For AgHgSI (Pmma), the biaxial strain in the (001) plane giving a volume per atom of 30.00 Å³ within 0.02 Å³ is located with r2SCAN calculations in VASP. Calculations can be carried out only at 0, +0.8, +1.6 and +2.4 %.

At +2.4 %, a value of 30.24 Å³ is obtained.

It is known that stretching a crystal usually gives it more volume. With the current value too high, +0.8 % was therefore chosen next, and 30.00 Å³ was obtained.

This result lies within the tolerance of the target value, so no further runs were made.